The aim is to find the biaxial strain in its plane at which MoBr2O2 (single layer) has an electron affinity of 5.66 eV, to within 0.01 eV. Each run uses PBEsol in GPAW. Relaxation of the structures was done separately, with PBE, before the present calculations. No setting other than -0.5, 0, +0.5 and +1 % is available for a run.

Starting at 0 %, the calculation returns 5.60 eV.

The value is below the target, but the direction of change is not yet known. At +1 %, a second run gives 5.49 eV.

A linear estimate from the last two results puts the target near −0.55 %. The closest setting available, −0.5 %, gives 5.66 eV.

The search ends here, after three runs. The result is within the tolerance.

Below, the same runs appear in tabular form, earliest first.

```
strain (%)  electron affinity (eV)
0                             5.60
1                             5.49
−0.5                          5.66
```